This record asks which of 8 films with (100) faces that contain sulfur has an ionisation energy of 5.19 eV, to within 0.10 eV. The ionisation energy is calculated for one candidate at a time with LDA in CP2K 2026.2. Earlier calculations give the following values of band gap for the candidates:

| candidate | crystal structure | film | band gap (eV) |
|---|---|---|---|
| HgSO4(100) | Pmn2_1 | 13.1 Å | 1.466 |
| Si3S2O4(100) | – | 8 Å, S at the surface | 4.727 |
| Zn5TeS4(100) | I-4m2 | 7.7 Å | 1.454 |
| SnPb2S3(100) | Immm | 8.3 Å | 0.870 |
| Sc2GeS4(100) | I-4m2 | 7.8 Å | 0.477 |
| ZnCd4Se2S3(100) | Imm2 | 6.2 Å | 1.702 |
| CaSO4(100) | Cmcm | 3.5 Å | 5.065 |
| GaInSeS(100) | Pmn2_1 | 3.9 Å | 1.042 |

Earlier results for films with (100) faces that contain sulfur show that those with a larger band gap mostly have a higher ionisation energy, and this guided the choice of candidates. The first candidate is SnPb2S3(100), with an ionisation energy of 4.64 eV. To bring the value up, a candidate with a larger band gap is needed. ZnCd4Se2S3(100), whose band gap is 1.702 eV, gives 5.91 eV. On a linear estimate the target corresponds to a band gap of about 1.230 eV. Among those left, GaInSeS(100) lies closest with 1.042 eV. Its result is 5.62 eV. The search was closed at this point. Its rule, together with the values found so far, narrows the band gap of the crystal sought to between 0.870 eV and 1.042 eV. None of the candidates still untried lies within that range, and the closest result remains GaInSeS(100)'s, at 5.62 eV.